# Band gap of SiGe5N8 (F-43m) as a function of biaxial strain in the (001) plane

The biaxial strain in the (001) plane is varied until the calculated band gap of SiGe5N8 (F-43m) comes within 0.01 eV of 3.10 eV. All runs use HSE06@PBE in GPAW. These calculations used structures relaxed in advance with PBEsol. Calculations can be carried out only at the following settings: -3, -2, -1 and 0 %.

Starting at 0 %, the calculation gives 3.17 eV. At the limit of the range the value obtained was higher than required. The search therefore moves inward to −2 %, for which the calculation gives 3.03 eV. Drawing a straight line through the two latest results gives about −1.0 % for the target. The run is made at −1 %, the nearest available setting, and yields 3.10 eV. This result lies within the tolerance, and the search ended.